The target was a volume per atom of 15.3 Å³, with a tolerance of 0.6 Å³, and the candidates were 11 crystals that contain phosphorus. Each run used MACE-MPA-0 in MACE and covered a single candidate.

The known mean atomic mass of each candidate is given below.

```
candidate   structure  mean atomic mass (u)
AlGaPN           Pmm2                    35
AlGa7P8          P3m1                    48
In6BiSb2P3         Cm                   103
SnPbP2           P2/m                    97
AlB4PN4           R3m                    16
MnCoP           P-62m                    48
NbP            I4_1md                    62
In3AsPN          P3m1                    77
MgZr2P3Cl      P4/mmm                    48
Mg3Ni3P4        P-43m                    37
Al2B2SbP3        Fmm2                    36
```

The choice was guided by earlier results for crystals that contain phosphorus: among them, a higher mean atomic mass mostly came with a larger volume per atom.

We began with Al2B2SbP3 and obtained 17.5 Å³. The last value exceeded the target, so AlGaPN, with its lower mean atomic mass of 35 u, was calculated next, giving 15.3 Å³. This crystal fell within the tolerance, so the search was complete after two runs.